Which of 16 crystals that contain aluminium has an elastic constant C13 of 75.8 GPa, within 3.0 GPa? The elastic constant C13 is calculated for one candidate at a time. The calculations use r2SCAN in the unnamed plane-wave code. Earlier calculations give the volume per atom of each candidate. The table lists them.

| candidate | volume per atom (Å³) |
|---|---|
| AlGaAg2S4 (I-4) | 21.4 |
| GaAlN2 (P3m1) | 10.9 |
| AlGaInN3 (P6_3mc) | 12.4 |
| AlIn3Sb3As (R3m) | 31.9 |
| MgAlInO4 (R3m) | 11.1 |
| LaYAl2O6 (P4/mmm) | 10.4 |
| AlGa3P4 (P-4m2) | 20.3 |
| Hf3AlC2 (P6_3/mmc) | 15.2 |
| AlIn2Sb3 (P-3m1) | 26.6 |
| Al3Ag (I4/mmm) | 16.5 |
| TiAlAg2 (P4mm) | 16.5 |
| AlCu2Pt (I-4m2) | 13.0 |
| Al6Co3PtRu2 (P4/mmm) | 12.5 |
| NbAlC2 (P-6m2) | 10.7 |
| AlGa2In3N6 (P3m1) | 13.3 |
| AlInAs2 (I-42d) | 25.4 |

The choice is guided by earlier results. In crystals that contain aluminium, the volume per atom and the elastic constant C13 mostly move in opposite directions. A larger volume per atom points to a lower elastic constant C13.

AlIn3Sb3As is calculated first. The result is 26.5 GPa.

The result is below the target. A crystal with a smaller volume per atom is needed. AlInAs2 has a volume per atom of 25.4 Å³, and it gives 50.5 GPa.

Draw a straight line through the last two results. It reaches the target near a volume per atom of 18.5 Å³. The closest remaining candidate is AlGa3P4, with 20.3 Å³. Its result is 62.3 GPa.

The last two results define a straight line. That line meets the target at a volume per atom near 14.5 Å³. So Hf3AlC2 is next, at 15.2 Å³. It yields 75.3 GPa.

That is close enough to 75.8 GPa. So this crystal is the answer. It took four runs.